# Search over uniaxial strain along z for a target shortest interatomic distance of GaN (zinc blende)

For GaN (zinc blende), the question was at which uniaxial strain along z its shortest interatomic distance would equal 1.936 Å, within 0.001 Å. It was answered with LDA calculations run in the unnamed code. The calculations could be set up only at the following settings: -3, -2.5, -2, -1.5, -1, -0.5, 0, +0.5, +1, +1.5, +2, +2.5 and +3 %.

The starting point was −1 %, where the value came out as 1.923 Å. At this point the result was too low. It is known that stretching a crystal usually moves its atoms apart, so the search moved to +1 %. This gave 1.936 Å. The result matched the target of 1.936 Å within the tolerance, and no further runs were made.